### Screening crystals that contain bismuth for effective hole mass

This entry seeks, among 13 crystals that contain bismuth, one with an effective hole mass of 2.4 mₑ, within 0.1 mₑ. The effective hole mass is calculated for one candidate at a time with r2SCAN in VASP 6.6.1. Structural relaxation preceded these calculations and was done with PBE. Each candidate's band gap, taken from earlier calculations, is shown in the following table.

```
candidate	band gap (eV)
Ba2NbBiO6 (Fm-3m)	2.59
ScBi3Se2O4 (Amm2)	1.54
BiSbSe3 (C2)	0.97
Na2BiSbO4 (C2)	1.50
YGa2BiO6 (R3)	3.39
K4AgAuBi2 (C2/m)	1.16
ScBiSeO2 (Cmcm)	1.30
AlBiTeO2 (I4mm)	0.34
NbBiO4 (P-4m2)	0.75
TiBi2S6 (Fdd2)	1.36
Sc2AlBiO6 (R32)	1.97
BiSbTe3 (C2)	0.52
ScFeBi2O6 (R3)	1.87
```

The choice is guided by earlier results for crystals that contain bismuth: those with a larger band gap mostly have a larger effective hole mass. A first calculation, for Sc2AlBiO6, yields 3.9 mₑ. With the result too high, NbBiO4 is chosen for its smaller band gap of 0.75 eV. It returns 0.7 mₑ. The last two points, taken on a straight line, suggest a band gap of about 1.40 eV. The best remaining match is TiBi2S6, with 1.36 eV, and its result is 0.8 mₑ. With the result too low, ScFeBi2O6 is chosen for its larger band gap of 1.87 eV. It returns 1.7 mₑ. Search outcome: based on the results so far and the rule that guided the search, the wanted crystal should have a band gap between 1.87 eV and 1.97 eV. None of the untried candidates falls in that range. The closest result was that of ScFeBi2O6, at 1.7 mₑ.